**Search over thickness of a film with (100) faces for a chosen mean nearest-neighbour distance of Y2Sc3N5 (C2/m)**

The mean nearest-neighbour distance of Y2Sc3N5 (C2/m) depends on the thickness of a film with (100) faces. The aim is a value of 2.2028 Å, within 0.0060 Å. The runs use PBEsol in Quantum ESPRESSO. Calculations are available only at 4.7, 9.5, 14.2 and 19 Å.

Run 1 is at 14.2 Å and gives 2.1822 Å. The value so far is below the target. The direction of change is not yet known. A second run at 4.7 Å gives 2.0795 Å.

This step went in the wrong direction. A run on the other side, at 19 Å, gives 2.2004 Å. This value is close enough to the target. The search is complete.

All runs are collected in the following table. They appear in the order in which they were carried out.

| thickness (Å) | mean nearest-neighbour distance (Å) |
|---|---|
| 14.2 | 2.1822 |
| 4.7 | 2.0795 |
| 19 | 2.2004 |